## Tuning the lattice parameter a of Nb3AlCN3 (Pmm2) by share of Nb replaced by Ta

This study addressed the share of Nb replaced by Ta required for a lattice parameter a of 3.0572 Å in Nb3AlCN3 (Pmm2), within 0.0004 Å. The lattice parameter a was calculated with PBE using Quantum ESPRESSO. Only the settings 0, 33.3, 66.7 and 100 % were available for the calculations.

The starting point was 66.7 %, with a result of 3.0489 Å. As the value lay below the target and its dependence on the setting was not yet known, a second point at 100 % was calculated. It gave 3.0487 Å. Since the last change led away from the target, we reversed the direction to 33.3 % and obtained 3.0562 Å. The last step went in the right direction but not far enough, so the next run was made further on, at 0 %. It gave 3.0572 Å. The target of 3.0572 Å was thus met within the tolerance, and no further runs were made.